For LaYO3 (P3m1), the biaxial strain in the (10-10) plane that brings the volume per atom to 15.370 Å³ within 0.030 Å³ was sought through calculations with PBE in VASP. Runs are restricted to the settings 0, +1.5, +3 and +4.5 %.

The calculation at 0 %, the first of the series, gave 15.221 Å³.

Because stretching a crystal usually gives it more volume, a value that is too low indicates on which side the next setting should lie. Accordingly, +1.5 % was tried, with a result of 15.386 Å³. The value agrees with the target of 15.370 Å³ within the tolerance, and the search was therefore stopped after two runs.